### Screening crystals of space group Cc for a given band gap

Which of 9 crystals of space group Cc has a band gap of 3.9 eV, within 0.2 eV? The band gap is calculated with HSE06@PBE in GPAW, one candidate at a time. Before these calculations, the structures were relaxed with a different method, PBE. Each candidate is listed below with its known mean atomic mass.

| candidate | mean atomic mass (u) |
|---|---|
| AlInO3 | 38.0 |
| Hg4GeS6 | 97.0 |
| AlGa2As3 | 65.2 |
| Si2PbN4 | 45.6 |
| Si5GeN8 | 23.2 |
| Ga3P2N | 47.5 |
| Hf2SiN4 | 63.0 |
| GaP3O9 | 23.6 |
| GeSe4C | 66.8 |

For crystals of space group Cc, a higher mean atomic mass mostly goes with a smaller band gap. The search uses this trend to pick candidates.

We start with GaP3O9. The calculated band gap is 6.8 eV. Too high. The next candidate should have a higher mean atomic mass. AlGa2As3, at 65.2 u, gives 1.4 eV. By a straight line through the last two results, the target needs a mean atomic mass of about 45.9 u. We pick Si2PbN4, whose mean atomic mass of 45.6 u is closest. It gives 1.9 eV. The result is too low. We turn to a lower mean atomic mass and choose AlInO3 (38.0 u). It yields 3.8 eV. This crystal meets the target of 3.9 eV. No more candidates need testing.